Our question concerns SiGeO4 (P2_1/c): what strain along [001] under uniaxial stress brings its band gap to 4.73 eV, give or take 0.01 eV? To find out, we run TASK calculations in GPAW 26.7.0. Before these calculations, all structures were relaxed with a different method, r2SCAN. Only 0, +0.75, +1.5 and +2.25 % are available as settings for the runs, and any answer must be chosen from among them.

Our first run is at 0 %, and it comes out at 4.80 eV. Since the first run already sat at an end of the range and came out too high, the search can only move the other way. +1.5 % gives 4.73 eV. Since the value now falls within the tolerance, no further runs are needed, and the search finishes after two runs.